For Si3N4 (P6_3/m), the density should come to 3.301 g/cm³, within 0.006 g/cm³, and the task is to find the pressure that does this. Calculations are made with LDA in CP2K. The setup allows runs at 0, 2.5, 5 and 7.5 GPa, with no settings in between or beyond these.

The first run, at 2.5 GPa, gives 3.283 g/cm³.

So far the result is too low. It is known that pressure raises the density. That points to 7.5 GPa as the next setting, and it gives 3.346 g/cm³.

The straight line through the two latest points crosses the target at roughly 3.9 GPa. At 5 GPa, the nearest setting, the value is 3.315 g/cm³.

The search ends without a match. The target of 3.301 g/cm³ lies between the results of 2.5 GPa and 5 GPa, which are neighbours among the available settings, yet both fall outside the tolerance. 5 GPa comes closest, at 3.315 g/cm³. Interpolating linearly between the two gives about 3.9 GPa for the target.